# Selection of a crystal by surface energy from films with (11-20) faces

This search runs through 15 films with (11-20) faces one at a time, calculating the surface energy with EAM in LAMMPS, until one gives 1.25 J/m² within 0.07 J/m².

Earlier calculations give the mean nearest-neighbour distance of each candidate:

```
candidate       crystal structure    film  mean nearest-neighbour distance (Å)
Ni2Pd(11-20)                P-3m1   5.2 Å                               2.4870
Al4Ag3(11-20)                 R3m   7.3 Å                               2.7809
CoNiCu(11-20)                P3m1   5.0 Å                               2.4656
Ti(11-20)                  P6/mmm  11.4 Å                               2.7280
AlNi(11-20)                  P3m1   5.4 Å                               2.4583
Al2CuAg(11-20)                R3m   8.6 Å                               2.6610
AlCuAg(11-20)                P3m1   7.0 Å                               2.6217
NiCu(11-20)                  R-3m   6.3 Å                               2.4839
Ni(11-20)                     hcp   5.0 Å                               2.4593
FeCoNi(11-20)                P3m1   6.3 Å                               2.4625
CoCu2Ag(11-20)              P-6m2   3.9 Å                               2.5094
W6Mo(11-20)                   R-3  17.9 Å                               2.7110
MgZr(11-20)                  R-3m   6.1 Å                               2.9847
AuPd(11-20)               WC type   4.2 Å                               2.6296
Al3Ag(11-20)                P-6m2   4.3 Å                               2.7337
```

Earlier results for films with (11-20) faces show that those with a larger mean nearest-neighbour distance mostly have a lower surface energy. This guides the choice of candidates. Run 1: Ni(11-20), with a surface energy of 2.03 J/m². Too high. A crystal with a larger mean nearest-neighbour distance is chosen, Al2CuAg(11-20) (2.6610 Å), and gives 1.21 J/m². The search ends with this crystal.